# Searching crystals that contain calcium for a target degree of spin polarisation near the Fermi level

To find which of 12 crystals that contain calcium reaches a degree of spin polarisation near the Fermi level of 13.7 % within 3.0 %, the candidates are calculated one after another with Quantum ESPRESSO at the PBEsol level.

Earlier calculations provide the mean nearest-neighbour distance for every candidate, as summarised below.

```
candidate	structure	mean nearest-neighbour distance (Å)
CaMnSi	P4/nmm	2.568
Ca2ScRuO6	C2/m	2.028
Ca2VFeO6	P4/mmm	1.999
Ca2Ir2O5	P4/mmm	2.112
Ca2TiCoO6	P4/mmm	2.012
CaZrMn2Co2	Imm2	2.578
CaFeO3	cubic perovskite	2.017
CaRuO3	cubic perovskite	2.095
CaRu2PbO6	I-42m	2.069
CaRu2GeO6	Fm-3m	2.091
Ca2TiFeO6	P4/mmm	2.017
CaCoO2	P4/mmm	2.020
```

Since earlier results for crystals that contain calcium show that those with a larger mean nearest-neighbour distance mostly have a lower degree of spin polarisation near the Fermi level, the mean nearest-neighbour distance of each candidate offered a guide to where its degree of spin polarisation near the Fermi level would lie.

Beginning with Ca2TiFeO6, one obtains a degree of spin polarisation near the Fermi level of 82.9 %. As the result exceeds the target, the search turns to a crystal with a larger mean nearest-neighbour distance, namely CaMnSi (2.568 Å), and obtains 5.0 %. As the result falls short of the target, the search turns to a crystal with a smaller mean nearest-neighbour distance, namely CaRuO3 (2.095 Å), and obtains 5.5 %. Too low a result leads next to CaCoO2, whose mean nearest-neighbour distance of 2.020 Å is smaller, and the calculation gives 73.2 %. A straight line through the last two points indicates a mean nearest-neighbour distance of about 2.086 Å, and CaRu2GeO6, whose mean nearest-neighbour distance of 2.091 Å is the nearest among the rest, returns 11.7 %. This crystal is therefore the one that was sought, and the search ended there.